Runs with PBEsol in VASP 6.6.1 determine at which share of Si replaced by W the density of SiC (zinc blende) comes to 10.5 g/cm³, within 0.5 g/cm³. Results can be obtained for 0, 25, 50, 75 and 100 %, but not for intermediate or other settings.

At 50 %, the first run yields 8.4 g/cm³.
Since the value is too low and one point gives no direction, 0 % is tried next, giving 3.2 g/cm³.
The last two runs, joined by a straight line, point to about 70 %. The nearest setting, 75 %, gives 10.7 g/cm³.
The result meets the target of 10.5 g/cm³ within tolerance, so the search stops here, after three runs.